Among 9 crystals that contain strontium, we look for an effective electron mass of 0.379 mₑ, within 0.020 mₑ. Calculations with GLLB-SC in GPAW 26.7.0 handle one candidate at a time. The geometries used here were relaxed in advance with PBEsol.

The band gap of every candidate is known from previous calculations. Here they are.

```
candidate           band gap (eV)
SrGa2As2 (P2_1/c)            1.85
Sr2BIN2 (R-3m)               5.17
SrCdBiF (P4/nmm)             0.96
Sr3GeTe (P3m1)               1.54
BaSrPbF6 (P3m1)              8.06
SrSe (rock salt)             4.29
Sr2HfSnO6 (P4/mmm)           5.21
SrCdF4 (P4/nmm)              7.27
Sr2SeSO2 (Cc)                2.55
```

For crystals that contain strontium, the band gap and the effective electron mass tend to rise together. Earlier results show that a larger band gap mostly means a larger effective electron mass. The search follows that hint.

First up is Sr3GeTe, with a result of 0.349 mₑ.

The result is too low. The next pick is SrGa2As2, with a larger band gap of 1.85 eV. It returns 0.359 mₑ.

With 0.359 mₑ, SrGa2As2 is the crystal we were looking for. It took two runs to find it.